For ZrHf2TiN4 (C2/m), we looked for the strain along [100] under uniaxial stress at which the density was 10.36 g/cm³, give or take 0.01 g/cm³. We ran PBEsol in GPAW 26.7.0 at one setting after another. We could only run calculations at -2, -1, 0, +1 and +2 %, so we limited the search to these settings.

The first run, at -1 %, gave 10.41 g/cm³. At this point the value was too high. We knew that stretching a crystal usually lowers its density, so we chose 0 % as the next setting, on the side that this pointed to. It gave 10.36 g/cm³. The value lay within the tolerance, and the search was complete after two runs.